Which of 16 crystals that contain oxygen has a density of 5.53 g/cm³, within 0.20 g/cm³? The density is calculated with PBE in VASP 6.6.1, one candidate at a time.

Known values of the mean atomic mass for all candidates:

| candidate | structure | mean atomic mass (u) |
|---|---|---|
| Zn2BeO3 | P-6m2 | 31.3 |
| ZnWO4 | P2/c | 52.2 |
| MgZn4O | P4mm | 50.3 |
| TaNb2O5 | P4/mmm | 55.8 |
| AsO | P4/mmm | 45.5 |
| NbSbO | P4/nmm | 76.9 |
| Na3Ti2O | P4/mmm | 30.1 |
| La2O3 | Pm-3m | 65.2 |
| Sn3PbO4 | I4mm | 78.4 |
| InO2 | F-43m | 48.9 |
| Mg4FeO3 | P4/mmm | 25.1 |
| Sb2O | P6/mmm | 86.5 |
| InCd4O | P4/mmm | 96.7 |
| Tl3O2 | R-3c | 129.0 |
| KNb3O | Pm-3m | 66.8 |
| Ni2Te2O | I4/mmm | 77.7 |

For crystals that contain oxygen, earlier results link a higher mean atomic mass to a higher density in most cases. The choice of the next candidate follows this trend.

Starting with Sn3PbO4, the result is 6.62 g/cm³.

The result is too high. A crystal with a lower mean atomic mass follows, La2O3 at 65.2 u, and gives 5.65 g/cm³.

This crystal meets the target of 5.53 g/cm³ within the tolerance and is the one that was looked for.